## Biaxial strain in the (001) plane needed for a chosen density in TaCo5IrMo (Amm2)

I want the biaxial strain in the (001) plane at which the density of TaCo5IrMo (Amm2) reaches 12.51 g/cm³, within 0.02 g/cm³. I calculate it with SevenNet-0 in SevenNet 0.13.0. Only 0, +1, +2 and +3 % can be computed, so I stay with those.

The first run, at 0 %, gives 12.85 g/cm³.

I need to correct a value that is too high. Given that stretching a crystal usually lowers its density, the setting to try is +1 %. It yields 12.74 g/cm³.

A straight line through the last two runs reaches the target at about +3.1 %. The nearest setting available is +3 %, which gives 12.51 g/cm³.

This is close enough to 12.51 g/cm³. The search ends after three runs.